MnCo (CsCl type): thickness of a film with (110) faces required for a target density of states near the Fermi level

Calculations with PBEsol in VASP 6.6.1 serve to find the thickness of a film with (110) faces at which the density of states near the Fermi level of MnCo (CsCl type) equals 1.16 states/eV per atom within 0.01 states/eV per atom. Runs could be performed at 4, 6, 7.9 and 9.9 Å and at no other settings.

Starting at 4 Å, the result is 1.58 states/eV per atom. The value from the first run, made at an extreme setting, exceeds the target. With the search thus confined to one side, 6 Å follows and gives 1.20 states/eV per atom.

The last step went the right way but not far enough, so the next run is at 7.9 Å. It gives 1.19 states/eV per atom. Continuing in the same direction, the run at 9.9 Å gives 1.16 states/eV per atom. The search thus ends after four runs, the target of 1.16 states/eV per atom being met within the tolerance.